Goal: an electron affinity of 2.882 eV for NbSn2BiO6 (single layer), within 0.006 eV, by varying the biaxial strain in its plane. All runs use r2SCAN in VASP 6.6.1. Calculations can be run at 0, +0.8, +1.6 and +3.2 % and at no other settings.

The first run, at +0.8 %, gives 2.787 eV.

This is too low, and one run does not show which way to go, so a second run is made at +3.2 %. It gives 2.883 eV.

This meets the target 2.882 eV within the tolerance. The search ends here, after two runs.